# Search for a target mean nearest-neighbour distance among crystals of space group I4/mmm that contain tungsten

The aim was to find which of 11 crystals of space group I4/mmm that contain tungsten has a mean nearest-neighbour distance of 2.759 Å, within 0.030 Å. Candidates were calculated one after another using r2SCAN in VASP 6.6.1.

The table below gives the known mean atomic mass for each candidate.

```
candidate	mean atomic mass (u)
Pt2W	191.3
TiW2N3	76.3
W3Ge4	120.3
HfW2N3	98.0
Ni8W	72.6
ZrW2N3	83.5
W3As4	121.6
Sr2WO4	60.4
WSi2	80.0
CrW2MoO12	44.2
Nb2W3	147.5
```

In earlier results for crystals of space group I4/mmm that contain tungsten, crystals whose mean atomic mass is higher mostly have a larger mean nearest-neighbour distance. We rely on this trend when selecting candidates. For the first candidate, Ni8W, the mean nearest-neighbour distance came out as 2.480 Å. Since the value was below the target, we chose a crystal with a higher mean atomic mass. The choice was W3Ge4, at 120.3 u, which gave 2.649 Å. The last two results define a straight line that reaches the target at a mean atomic mass of about 151.3 u. The nearest remaining candidate, Nb2W3 with 147.5 u, gave 2.771 Å. It is therefore the crystal that was looked for. The search required three runs.